I look for the strain along [001] under uniaxial stress at which the volume per atom of VCoSi (half-Heusler) comes to 13.38 Å³, within 0.01 Å³, using PBE in GPAW 26.7.0. I could only run the calculations at 0, +1, +2 and +3 %.

The run at 0 % comes first and gives 13.33 Å³. Because stretching a crystal usually gives it more volume and the current value is too low, the next setting to try is +2 %. It gives 13.44 Å³. A straight line through the last two runs reaches the target at about +0.9 %. The nearest available setting is +1 %, which gives 13.39 Å³. That is close enough to the target of 13.38 Å³, and the search ends here.